The aim was to find the biaxial strain in the (001) plane at which the mean nearest-neighbour distance of Al5GaAs6 (Pmm2) reached 2.4164 Å, within 0.0020 Å. This was done with GFN1-xTB calculations in tblite. The calculations were restricted to the settings -1.2, 0, +1.2 and +2.4 %, and no other values were accessible.

The first value obtained, at 0 %, was 2.4204 Å. The result up to this point had been too high. As stretching a crystal usually moves its atoms apart, −1.2 % lay on the side that should correct this, and it gave 2.4128 Å. The target of 2.4164 Å lay between the results for −1.2 % and 0 %, which were neighbouring settings, but neither result was within the tolerance. The closer of the two was −1.2 %, with 2.4128 Å. A straight line between the two results reached the target at about −0.6 %.